Target: a volume per atom of 31.848 Å³ for InAlSb2 (P3m1), within 0.020 Å³, reached by adjusting the strain along [11-20] under uniaxial stress. Method: PET-OMAD-S, in UPET. We can perform runs at -1, 0, +1 and +2 %, but at no other settings.

A first calculation at -1 % returns 31.555 Å³.
The present result is too low, and stretching a crystal usually gives it more volume. This points to 0 % as the next setting. There the value comes out at 31.706 Å³.
A straight line through the last two runs reaches the target at about +0.9 %. The nearest available setting is +1 %, which gives 31.838 Å³.
With this the target of 31.848 Å³ is met within the tolerance, and the search is complete.